### Finding the pressure that gives MgZnBrN (R3m) the wanted lattice parameter c

At what pressure does MgZnBrN (R3m) reach a lattice parameter c of 17.785 Å, within 0.006 Å? To find out, I run calculations with MACE-MPA-0+D3(BJ) in MACE. The setup allows runs at 0, 0.5, 1 and 1.5 GPa, with no settings in between or beyond these.

The run at 1.5 GPa comes out at 17.751 Å. The value so far is too low. Since pressure usually shortens the lattice parameters, the next run moves to 0.5 GPa, which gives 17.827 Å. A linear estimate from the last two points puts the target near 1.05 GPa. I run at 1 GPa, the closest setting, and get 17.788 Å. The result is within the tolerance, so no further runs are needed. The search took three runs in total.